Screening crystals that contain carbon for a specified shear modulus

Among 10 crystals that contain carbon, we seek a shear modulus of 73.9 GPa, allowing a deviation of 4.0 GPa. Calculations with PET-OMat-S in UPET 0.3.1 proceed one candidate at a time. Previous calculations provide the formation energy of all candidates, and the following table summarizes them.

| candidate | formation energy (eV/atom) |
|---|---|
| Ca3SeC (Pm-3m) | −0.58 |
| Nb3CrC2N2 (Cm) | −0.50 |
| Mn6ZnGeC2 (P4/mmm) | −0.13 |
| Ti3Al2Mo3C4 (P3m1) | −0.51 |
| Zr2Nb3C2N3 (R3m) | −1.12 |
| Ti6CN5 (C2/m) | −1.65 |
| Mn4AlInC2 (P-6m2) | −0.14 |
| AlMoC2 (P-6m2) | 0.22 |
| Hf3CN2 (C2/m) | −1.59 |
| Ti2Fe4GeC (R-3m) | 0.03 |

The choice of the next candidate follows a trend seen in earlier results for crystals that contain carbon: a higher formation energy mostly comes with a lower shear modulus.

For Zr2Nb3C2N3, our first candidate, the calculation yields 139.4 GPa. This result is too high, so we turn to a crystal with a higher formation energy: Mn4AlInC2, whose formation energy is −0.14 eV/atom. It gives 85.1 GPa. The last two results, joined by a straight line, point to a formation energy of about 0.06 eV/atom. Of the candidates left, Ti2Fe4GeC (0.03 eV/atom) comes closest, and its calculation returns 65.7 GPa. A straight line through the last two results puts the target at a formation energy of about −0.04 eV/atom. Among the remaining candidates, Mn6ZnGeC2 comes nearest (−0.13 eV/atom), and it gives 74.1 GPa. This crystal matches the target 73.9 GPa and ends the search after four runs.